At which biaxial strain in the (001) plane does the minimum direct gap of Si2GeN4 (P2_1/m) come to 5.20 eV, to within 0.01 eV? Calculations with HSE06@PBE in GPAW 26.7.0 are used to find out. The crystal structures had been relaxed with PBE before these calculations. Only the settings -1.6, -0.8, 0, +0.8 and +1.6 % can be run.

The search starts at 0 %, with a result of 5.15 eV. The value is too low, and the direction of change is not yet known, so a second run is made at +1.6 %, giving 5.01 eV. A straight line through the last two points meets the target at about −0.57 %, so the next run is at −0.8 %, the nearest available setting. It gives 5.20 eV. This meets the target of 5.20 eV within the tolerance, and the search stops here.